I was looking for one among 11 films with (11-20) faces with an ionisation energy of 6.0 eV, to within 0.1 eV. Each candidate was calculated in turn in GPAW 26.7.0 using r2SCAN. The structures were not relaxed in these runs, as that had already been done with PBEsol. The band gap of each candidate was already known from earlier calculations:

```
candidate         crystal structure             film  band gap (eV)
BaAlSiH(11-20)                 P3m1           10.8 Å           0.67
HfSiC2(11-20)                  P3m1            8.3 Å           1.24
GaInBP3(11-20)                 P3m1            7.5 Å           1.10
In3As2P(11-20)                 P3m1            4.2 Å           1.87
Ga3SbAs2(11-20)                P3m1            8.2 Å           1.09
SiGeSn2(11-20)                  R3m  8.6 Å, H-capped           1.31
Ga2AsP(11-20)                   R3m            7.8 Å           1.38
Al2GaAsP2(11-20)               P3m1            3.9 Å           2.32
GaInP2(11-20)                  P3m1            4.0 Å           2.16
Al2AsP(11-20)                   R3m            9.9 Å           1.15
In2SbP(11-20)                   R3m            8.8 Å           1.24
```

Among films with (11-20) faces, earlier results showed band gap and ionisation energy mostly rising together: a larger band gap usually meant a higher ionisation energy. This guided the choice. The first candidate was SiGeSn2(11-20), and its ionisation energy came out as 4.7 eV. The result fell short, so the next pick was GaInP2(11-20), which has a larger band gap (2.16 eV). That gave 5.9 eV. That was within the tolerance of the target, so this crystal was the one I was looking for.